**Candidates among crystals that contain strontium for a required maximum zone-centre phonon frequency without LO shift**

A maximum zone-centre phonon frequency without LO shift of 345.70 cm⁻¹, within 20.00 cm⁻¹, was sought among 14 crystals that contain strontium by calculating one candidate at a time with PET-OMat-S in UPET. The mean nearest-neighbour distance of each candidate, as known from earlier calculations, is listed in the following table.

| candidate | structure | mean nearest-neighbour distance (Å) |
|---|---|---|
| Ba3SrSi8 | R32 | 2.752 |
| SrCu2O3 | Cmmm | 2.028 |
| SrAlGa | P-6m2 | 2.870 |
| Sr2MnReBi4 | I-4m2 | 3.043 |
| Sr4NbSbS8 | C2/m | 2.638 |
| Sr2FePtO6 | P4/mmm | 2.136 |
| BaSrMn2O6 | P-6m2 | 2.112 |
| SrMnFeAsO6 | R3 | 1.953 |
| Sr2MnOsO6 | P4/mmm | 2.124 |
| SrFeSnAsO6 | R3 | 2.015 |
| SrC2 | I4/mmm | 1.766 |
| SrVP2 | I4/mmm | 2.646 |
| SrPdS2O | Cmcm | 2.221 |
| Sr2CaMoO6 | Fm-3m | 2.159 |

Earlier results for crystals that contain strontium show that those with a larger mean nearest-neighbour distance mostly have a lower maximum zone-centre phonon frequency without LO shift. This relation was used to guide the choice of candidates.

For Sr2CaMoO6, the first candidate, the calculation gave 804.97 cm⁻¹. A crystal with a larger mean nearest-neighbour distance was needed after this high value, and Sr4NbSbS8, at 2.638 Å, was calculated, giving 347.23 cm⁻¹. This crystal was therefore identified as the one sought, after two runs.